The task is to find, among 12 crystals of space group P2_1/m, a crystal whose mean nearest-neighbour distance is 2.6290 Å within 0.0500 Å. Each candidate is computed in turn with PBEsol in VASP.

We start from the mean atomic mass, which is known for all candidates:

```
candidate	mean atomic mass (u)
NaPH4O5	12.5
HfSnS4	70.9
ZrVSi2	49.6
AlCu	45.3
GeSO3	30.5
Pd2SiGe	78.4
Ni3Pd	70.6
LaYO3	55.2
Ag2PdSn	110.2
Si2GeSb4	88.0
CaSb2	94.5
Lu2Si2O7	47.1
```

For crystals of space group P2_1/m, a higher mean atomic mass mostly goes with a larger mean nearest-neighbour distance, as earlier results show. We use this to choose.

1. A first calculation on ZrVSi2 returns 2.4963 Å.
2. Too low, then. Next is LaYO3, whose mean atomic mass of 55.2 u is higher, and it yields 2.2732 Å.
3. For LaYO3, the outcome runs against the tendency, so mean atomic mass does not account for everything. The search goes on. As the value falls short of the target, the next candidate should have a higher mean atomic mass. This is HfSnS4, at 70.9 u, which gives 2.5572 Å.
4. The last two results, joined by a straight line, point to a mean atomic mass of about 74.9 u. Nearest among those left is Pd2SiGe (78.4 u), which yields 2.4498 Å.
5. Contrary to expectation, Pd2SiGe takes us further from the target, a sign that mean atomic mass is not all that counts. We continue searching. To bring the value up, the next candidate has a higher mean atomic mass: CaSb2 (94.5 u). It returns 3.0992 Å.
6. By a straight line through the two latest results, the target lies near a mean atomic mass of 82.8 u. Trying Si2GeSb4 (88.0 u) gives 2.6402 Å.

Here we have found the crystal in question, and no further run is needed.